### Setting the volume per atom of Zr2HfTiO8 (Cm) by adjusting the pressure

We want the pressure at which Zr2HfTiO8 (Cm) has a volume per atom of 13.158 Å³, give or take 0.040 Å³, and find it with PBE in VASP 6.6.1. We can run calculations at 0, 4, 8 and 12 GPa and at no other settings.

Starting at 0 GPa, the result is 13.764 Å³.

The value so far is too high. Since pressure lowers the volume per atom, the next run moves to 8 GPa, which gives 13.185 Å³. That is close enough to the target of 13.158 Å³, and the search stops after two runs.